The aim was a minimum direct gap of 0.67 eV for MgHg2Te2S (Imm2), within 0.01 eV, by adjusting the strain along [100] under uniaxial stress. All runs were mBJ calculations in VASP 6.6.1. For the geometries, I used structures that had been relaxed with PBEsol beforehand. The calculations can only be run at -1, 0, +1 and +2 %.

The first run, at 0 %, gave 0.72 eV. That is above the target. To see which way the value moves, a second run was needed, and at +2 % it gave 0.80 eV.

A straight line through the last two runs reaches the target at about -1.2 %. The nearest available setting is -1 %, which gave 0.67 eV. That falls within the tolerance, so no further runs were needed.